Using SIESTA 5.4.2 with PBE, I determine at which pressure the mean nearest-neighbour distance of NbW (Cmmm) is 2.775 Å, to within 0.002 Å. The protocol allows runs at 0, 3, 6, 9 and 12 GPa and at no other settings.

I begin with a run at 0 GPa and obtain 2.796 Å. The result so far is too high. Since pressure usually brings the atoms closer together, I move to 3 GPa, which gives 2.785 Å. I estimate the target at about 5.7 GPa with a straight line through the previous two runs. Running at 6 GPa, the nearest setting, I obtain 2.774 Å. This is within the tolerance, so I stop here.